Determination of the biaxial strain in the (110) plane at which Al (fcc) attains a specified mean nearest-neighbour distance

At which biaxial strain in the (110) plane does the mean nearest-neighbour distance of Al (fcc) come to 2.78 Å, to within 0.01 Å? This is answered here by PBE calculations using Quantum ESPRESSO. Runs are limited to the following settings: -3.6, -2.4, -1.2 and 0 %.

Starting at 0 %, the calculation yields 2.85 Å.

Because stretching a crystal usually moves its atoms apart, a value that is too high indicates on which side the search should continue. Accordingly, -2.4 % is tried next, and 2.78 Å is obtained. Agreement with the target within the tolerance is reached, and the search is closed, two runs having been made.